The biaxial strain in the (001) plane needed for a given band gap of Ga3TeSe2 (Cm)

The aim is to find the biaxial strain in the (001) plane that brings the band gap of Ga3TeSe2 (Cm) to 0.493 eV, to within 0.010 eV. Each run is a calculation with PBE+D3(BJ) in GPAW 26.7.0. Calculations are available only at -3.6, -2.4, -1.2 and 0 %.

The first run, at 0 %, gives 0.586 eV. The search began at the end of the range of settings, where the result came out too high. This leaves settings on one side only. With −1.2 % the calculation gives 0.569 eV. That moved toward the target without reaching it. The next run goes further, to −3.6 %, and gives 0.377 eV. By a linear estimate from the last two runs, the target lies at about −2.1 %. The closest setting that can be used is −2.4 %, and it gives 0.499 eV. This meets the target of 0.493 eV within the tolerance, which ends the search.